The question was which of 13 crystals that contain bromine had a formation energy of -1.7270 eV/atom, within 0.0500 eV/atom. We calculated the formation energy one candidate at a time, with PET-OMAD-S in UPET. Earlier work had computed the mean nearest-neighbour distance for all candidates. The values follow.

| candidate | mean nearest-neighbour distance (Å) |
|---|---|
| Na6CdBr8 (Fm-3m) | 2.88 |
| Ag5Br2Cl3 (Immm) | 2.73 |
| CsRbSnI4Br2 (I-4m2) | 3.03 |
| K3I2Br (P4/mmm) | 3.56 |
| Cs2Pb2Br3Cl3 (P4mm) | 3.03 |
| Cs2InAgBr3Cl3 (Cmcm) | 2.82 |
| Zn4Cd2Hg2P4BrCl3 (Fmm2) | 2.40 |
| KNaBr2 (P-3m1) | 3.07 |
| Cs2Pb2BrCl5 (Cmmm) | 2.99 |
| Cs3Rb3IBr2Cl3 (Cmm2) | 3.47 |
| CsCdBr3 (cubic perovskite) | 2.97 |
| Cs2SnPbBr3Cl3 (Cmmm) | 3.04 |
| Cu2AsBr (P3m1) | 2.33 |

Earlier results for crystals that contain bromine showed a pattern. Those with a larger mean nearest-neighbour distance mostly had a lower formation energy. This guided the choice.

First came Cs2SnPbBr3Cl3. Its formation energy was -1.4361 eV/atom.

Above the target. A crystal with a larger mean nearest-neighbour distance was needed. We took KNaBr2 (3.07 Å), which gave -1.7192 eV/atom.

The crystal matched the target. We stopped here.